The aim is to determine at which pressure the volume per atom of W3MoO12 (Pmm2) reaches 13.121 Å³, within 0.040 Å³. This is addressed with calculations at the PBEsol level in VASP. Calculations are available only at 0, 4, 8 and 12 GPa.

Initially, a run is made at 8 GPa. It returns 13.367 Å³. Pressure lowers the volume per atom, as is known. As the value so far is too high, the search continues with 12 GPa, which produces 13.140 Å³. The value is thus close enough to the target of 13.121 Å³, and the search concludes.